## Dependence of the density of SnSiO4 (P2_1) on biaxial strain in the (001) plane

The question addressed is at which biaxial strain in the (001) plane the density of SnSiO4 (P2_1) comes to 3.11 g/cm³, within 0.01 g/cm³. It is answered with PBEsol calculations in VASP 6.6.1. Calculations can be carried out at 0, +1, +2 and +3 % and at no other settings.

The first run, at 0 %, gives 3.25 g/cm³. The value obtained so far is too high. Since stretching a crystal usually lowers its density, +1 % was run next, and 3.20 g/cm³ was obtained. The last two runs, joined by a straight line, point to about +2.8 %. The nearest setting that can be used is +3 %, where 3.11 g/cm³ is found. This lies within the tolerance of the target, and the search is stopped here.